# Which of the crystals that contain sulfur has the wanted maximum atomic spin moment

Goal: a maximum atomic spin moment of 3.4 μB, within 0.1 μB, among 9 crystals that contain sulfur. The maximum atomic spin moment comes from PBEsol calculations in FLEUR, one candidate at a time. Before these calculations, all structures were relaxed with PBE. The density of states near the Fermi level of each candidate is known from earlier calculations and is listed below.

```
candidate          DOS within 0.2 eV of the Fermi level (states/eV per atom)
ErS (NiAs type)                                                        7.734
NdS (rock salt)                                                        7.186
VSi2BiS2 (P4mm)                                                        0.544
TbS (rock salt)                                                        4.807
NiS (rock salt)                                                        0.710
ErS (rock salt)                                                        7.492
VTl2CS (P-6m2)                                                         0.586
TiS (zinc blende)                                                      1.376
TiCrS2 (P-3m1)                                                         0.790
```

The choice is guided by earlier results for crystals that contain sulfur. In these, crystals with a higher density of states near the Fermi level mostly also have a larger maximum atomic spin moment.

1. The calculation for VTl2CS, the first candidate, gives 0.9 μB.
2. The value falls short, so I move to NdS, where the density of states near the Fermi level is higher (7.186 states/eV per atom). It gives 3.4 μB.

The search is complete after two runs, since this crystal is the one that was looked for.